A target lattice parameter a for GaS (single layer) and the share of Ga replaced by In that yields it

We vary the share of Ga replaced by In for GaS (single layer). The goal is a lattice parameter a of 3.7967 Å, within 0.0100 Å. The calculations use r2SCAN in the unnamed code. The calculations can be done only at 0, 25, 50, 75 and 100 %.

We start at 25 %. The result is 3.6566 Å.

This value is too low. One run does not show which way to go. So we make a second run at 75 %. It gives 3.8004 Å. The result agrees with 3.7967 Å within the tolerance. The search ends after two runs.